The goal is to find, among 11 crystals of space group R32 that contain oxygen, one with a formation energy of -2.53 eV/atom ± 0.03 eV/atom. Each candidate is calculated with PBE+U in VASP 6.6.1.

Previous calculations provide the volume per atom of every candidate, as listed below.

\begin{tabular}{lr}
\hline
candidate & volume per atom (Å³) \\
\hline
Sr6FeNi3O12 & 13.26 \\
DyFe3B4O12 & 10.23 \\
BaNi2Bi2O7 & 18.92 \\
Ca7NiIr2O12 & 12.73 \\
BaV2Sb2O7 & 19.66 \\
Ca6CrCo3O12 & 11.34 \\
LaCr3B4O12 & 10.41 \\
LuCr3B4O12 & 9.97 \\
YNi3B4O12 & 10.11 \\
SrFe2Sb2O7 & 18.01 \\
Ca7FePt2O12 & 12.87 \\
\hline
\end{tabular}

In earlier results for crystals of space group R32 that contain oxygen, the formation energy is mostly higher where the volume per atom is larger. The search relies on this within these crystals.

For DyFe3B4O12, the first candidate, the calculated formation energy is -2.59 eV/atom. Below the target, so the search turns to a larger volume per atom. LaCr3B4O12, at 10.41 Å³, yields -2.85 eV/atom. This runs against the rule of thumb. The result for LaCr3B4O12 lies further from the target, so the volume per atom does not tell the whole story. Since the value is too low, we choose Sr6FeNi3O12, whose volume per atom is larger at 13.26 Å³. The result is -2.27 eV/atom. A linear estimate from the last two results points to a volume per atom near 11.98 Å³. The closest remaining candidate is Ca6CrCo3O12, at 11.34 Å³, with a result of -2.52 eV/atom. The search therefore ends here, with this crystal as the one sought.